### Among crystals of space group Cm, a crystal with the wanted Debye temperature

The task is to find, among 11 crystals of space group Cm, a crystal with a Debye temperature of 532 K within 20 K. We calculate one candidate after another with PET-MAD-S 1.6+D3(BJ), using UPET.

The table below lists the known mean atomic mass of each candidate.

```
candidate     mean atomic mass (u)
Al2Ga2InN5                   37.83
Al5InAs2P4                   43.62
Al2Ga2InAs5                  68.28
AlGa3P2N2                    40.76
Sc2AlIn3N6                   45.45
Sc3AlIn2N6                   39.63
HfTi2Si3C6                   35.88
AlGaSe3                      66.72
AlGaIn3Sb5                  105.00
AlGa4Sb3AsP                  77.71
Sc4AlGa2InN8                 35.82
```

To choose the next candidate, I rely on earlier results for crystals of space group Cm: those with a higher mean atomic mass mostly have a lower Debye temperature.

The search opens with Sc4AlGa2InN8, which gives 728 K. With the result above the target, we turn to a higher mean atomic mass. The candidate AlGaSe3 has a mean atomic mass of 66.72 u and gives 275 K. A straight line through the last two results places the target at a mean atomic mass of about 49.19 u. Of the remaining candidates, Sc2AlIn3N6 comes closest (45.45 u), and it gives 454 K. We fit a straight line to the last two results and obtain a mean atomic mass of about 36.18 u for the target. The closest remaining candidate, HfTi2Si3C6 with 35.88 u, gives 603 K. From a linear estimate based on the last two results, we expect the target near a mean atomic mass of 40.44 u. The nearest remaining candidate is AlGa3P2N2, at 40.76 u, which yields 534 K. That is close enough to 532 K, and the search ends with this crystal.